**Finding a crystal with a target longitudinal speed of sound among crystals that contain tin**

Our target is a longitudinal speed of sound of 6.52 km/s, with a tolerance of 0.10 km/s, somewhere among 14 crystals that contain tin. We calculate the candidates one by one with PET-MAD-S 1.6 in UPET.

The table below lists the volume per atom of every candidate, as known from earlier calculations.

```
candidate,structure,volume per atom (Å³)
Ti4InSnC2,P-6m2,14.99
Si7Ge4Sn,Cm,22.05
Ba4CdHgSn2,R-3m,37.70
TiSnC2,P-4m2,14.63
In2AuSn2Sb,R3m,27.47
Si5Sn,P3m1,22.36
Sn2SeS3,R-3m,24.41
ZnSnSeS,P4/mmm,21.73
GeSnTeSe,Cm,28.44
SnPbC2,P3m1,17.29
SiSn,rock salt,22.61
HgSnPN,P3m1,21.06
Ge4Sn2Pb3C,R3m,28.19
Si6GeSn,R3m,22.09
```

The search is guided by a trend seen in earlier results for crystals that contain tin. Those with a larger volume per atom mostly have a lower longitudinal speed of sound.

1. Our first calculation, for Sn2SeS3, gives a longitudinal speed of sound of 4.15 km/s.
2. The target lies above this result, so the search continues with TiSnC2, which has a smaller volume per atom of 14.63 Å³. It yields 6.48 km/s.

This is the crystal the search was looking for.